Target lattice parameter c for CeCu2Si2 (I4/mmm): a search over the pressure

I looked for the pressure at which the lattice parameter c of CeCu2Si2 (I4/mmm) reaches 9.7506 Å, within 0.0100 Å, by calculating it with MACE-MPA-0 in MACE 0.3.16. Only 0, 4, 8 and 12 GPa can be used as settings.

At 0 GPa, the first calculation yields 9.9488 Å.

The value so far is too high. Since pressure usually shortens the lattice parameters, I moved to 8 GPa, which gave 9.7512 Å. The value is within the tolerance, so the search was complete after two runs.